Among 10 crystals that contain phosphorus, find one with a minimum direct gap of 1.198 eV (tolerance 0.050 eV). Calculations: r2SCAN in GPAW 26.7.0, one candidate per run. All structures had been relaxed with PBE before these runs. Known mean atomic mass of each candidate:

| candidate | mean atomic mass (u) |
|---|---|
| Ba3ZnP2S (P4/mmm) | 81.6 |
| GaBP2 (R3m) | 35.6 |
| InBP2 (R3m) | 46.9 |
| GaInAsP (R3m) | 72.6 |
| AlBP2 (R3m) | 24.9 |
| RuAsP (Pmn2_1) | 69.0 |
| K4ZnAsP (R3m) | 46.8 |
| AlGa2In3As3P3 (P31m) | 69.0 |
| Al4AsP3 (Amm2) | 34.5 |
| AlIn3As2P2 (Cm) | 72.9 |

Among crystals that contain phosphorus, those with a higher mean atomic mass have mostly had a smaller minimum direct gap in earlier results. That guides which candidate to try.

I started with InBP2. Its minimum direct gap comes out as 0.392 eV. As the value fell short of the target, Al4AsP3, whose mean atomic mass is lower at 34.5 u, was calculated next and gave 1.811 eV. By a linear estimate the target needs a mean atomic mass of about 39.9 u. I ran GaBP2 (35.6 u), the nearest remaining, and got 1.437 eV. Too high. A higher mean atomic mass should help, so K4ZnAsP (46.8 u) comes next and yields 1.218 eV. That is the one, so no further candidates need to be checked.